This entry determines the pressure at which the Drude plasma energy of NbB2 (P6/mmm) reaches 8.66 eV, within 0.01 eV, using PBEsol calculations in the unnamed code. Runs exist for 0, 2, 4 and 6 GPa only.

The search begins at 0 GPa, with a result of 8.50 eV. Too low a value at the very first setting, which lies at one end of the range, leaves settings on one side only. Of these, 4 GPa is tried next and gives 8.61 eV. On a straight line through the previous two results the target falls at about 5.8 GPa. Running at 6 GPa, the nearest setting, gives 8.66 eV. With that, the result lies within the tolerance, and the search stops after three runs.